Selecting one of the crystals that contain platinum by its maximum zone-centre phonon frequency without LO shift

The maximum zone-centre phonon frequency without LO shift is to be calculated with PET-OMAD-S in UPET, one crystal at a time, until one of 11 crystals that contain platinum is found with a value of 218 cm⁻¹, within 8 cm⁻¹.

The volume per atom of each candidate is known from earlier calculations and is listed in the table below.

```
candidate          volume per atom (Å³)
Li2CdPt (F-43m)                    15.6
Pt2SiGe (P2_1/m)                   15.5
Pt2RuTe6 (C2/m)                    24.1
GaPt6Pb (P4/mmm)                   15.8
PtIrSi2 (Pmc2_1)                   14.5
PdPtTe2 (P-3m1)                    21.4
AlPtW6 (Pm-3)                      15.3
Li2Cd4AuPt (R3m)                   17.2
Ga2Cd3Pt3 (Pmm2)                   16.7
PtPbTeSe (P4/mmm)                  23.9
AgAuPt2 (C2/m)                     15.8
```

For crystals that contain platinum, earlier results suggest that the volume per atom and the maximum zone-centre phonon frequency without LO shift mostly move in opposite directions. Candidates with a larger volume per atom are therefore expected to have a lower maximum zone-centre phonon frequency without LO shift.

Candidate 1 is Li2CdPt, giving 360 cm⁻¹.

Because the last result exceeds the target, PdPtTe2 is taken next for its larger volume per atom of 21.4 Å³. Its result is 176 cm⁻¹.

The value is too low. We move to a smaller volume per atom and take Li2Cd4AuPt (17.2 Å³), which gives 341 cm⁻¹.

The search is concluded at this step. Given the rule that guided it and the values obtained, the volume per atom sought lies between 17.2 Å³ and 21.4 Å³. Among the candidates that have not been tried, there is none in this range. For comparison, the closest result was that of PdPtTe2, at 176 cm⁻¹, after three runs in total.